You vary the share of S replaced by Te for Ga2In2Se3S (P3m1) until its lattice parameter a comes to 3.9189 Å within 0.0050 Å. The calculations run in VASP with PBE+D3(BJ). For this task, you pick your runs from 0, 33.3, 66.7 and 100 % and from nothing else.

Run one uses 100 % and returns 3.9601 Å. The first value is too high, and the setting behind it already lies at the edge of the range. The remaining candidates all lie on one side, and 66.7 % comes next. It yields 3.9207 Å. This lies within the tolerance, so the search stops.